Calculations with PBE in VASP are run on one candidate at a time to find which of 15 crystals of space group Imm2 has a volume per atom of 9.91 Å³, within 0.90 Å³.

The following table lists the candidates together with their mean atomic masses, which were available beforehand.

| candidate | mean atomic mass (u) |
|---|---|
| CoNi2Cu4 | 62 |
| KLaZr2O6 | 46 |
| SrZn2Ga2 | 72 |
| LiTiFeO4 | 25 |
| ZrHfNb2MoN5 | 62 |
| TaCrN2 | 65 |
| MgZn6CdO8 | 41 |
| Pb5Se2S3 | 129 |
| Ta6Mn3Cr3C2 | 102 |
| GaIn2Tl2Sb5 | 132 |
| Cd2PbSe2S | 104 |
| Ge3TeSeS | 76 |
| Ga3In2As5 | 81 |
| Al5SbAs3P | 51 |
| Ta2Nb2MoC5 | 70 |

For crystals of space group Imm2, earlier results show that the mean atomic mass and the volume per atom mostly rise together, with a higher mean atomic mass usually meaning a larger volume per atom. This pattern guided which candidates were tried. The search starts with ZrHfNb2MoN5, whose volume per atom comes out at 11.16 Å³. Since the value lies above the target, the search moves to a lower mean atomic mass and takes Al5SbAs3P (51 u), which yields 24.20 Å³. The result for Al5SbAs3P moved away from the target, against the rule of thumb, which shows that the mean atomic mass is not all that matters. The search continues from here. Since the value lies above the target, the search moves to a lower mean atomic mass and takes LiTiFeO4 (25 u), which yields 10.33 Å³. This crystal is therefore the one the search was looking for, found after three runs.